Among 10 crystals that contain sulfur, we look for one with a minimum direct gap of 0.328 eV, within 0.070 eV, calculating the minimum direct gap with rev-vdW-DF2 in CP2K for one candidate at a time. We start from the mean atomic mass, known in advance for all candidates:

| candidate | structure | mean atomic mass (u) |
|---|---|---|
| Al6Se5S | Cm | 49.1 |
| Al2SeS | P-6m2 | 41.2 |
| Ge8Se7S | Pm | 72.9 |
| SiS2 | C222_1 | 30.7 |
| Bi2Te2S | R3m | 141.0 |
| Ge8Te4SeS3 | R-3m | 79.2 |
| TlBiS2 | R-3m | 119.4 |
| CdS | wurtzite | 72.2 |
| Hf3Se2S4 | P-3m1 | 91.3 |
| SbSI | Pnma | 93.6 |

We are guided by earlier results for crystals that contain sulfur, in which a higher mean atomic mass mostly came with a smaller minimum direct gap. For SbSI, the first candidate, we obtain 1.608 eV. This is too high, so we turn to a crystal with a higher mean atomic mass: Bi2Te2S, whose mean atomic mass is 141.0 u. It gives 0.397 eV. The result falls within the tolerance, so this is the crystal the search was after.